**Matching a required Debye temperature within a set of crystals of space group P-3m1 that contain rhodium**

The task is to find which of 12 crystals of space group P-3m1 that contain rhodium has a Debye temperature of 276 K, within 10 K. The Debye temperature is calculated for one candidate at a time with PBEsol in VASP 6.6.1. Each candidate's mean atomic mass is available in advance and appears in the table below.

```
candidate  mean atomic mass (u)
Sc3Au2Rh                    105
In3Rh2                      110
BeAl2Rh3                     62
RhRu                        102
AuRhSn2                     134
Al3Rh2Ru                     65
Al3RhRu2                     64
Be2AlRh3                     59
Al3Ni2Rh                     50
Sc3AuRh2                     90
NiRh2                        88
Al3Co2Rh                     50
```

Earlier results for crystals of space group P-3m1 that contain rhodium show that those with a higher mean atomic mass mostly have a lower Debye temperature. The search uses this to choose the next candidate.

First calculated is BeAl2Rh3. Its Debye temperature comes out as 542 K. Since the value is above the target, a crystal with a higher mean atomic mass is chosen next. This is In3Rh2, at 110 u, and it gives 279 K. This crystal meets the target of 276 K, found after two runs.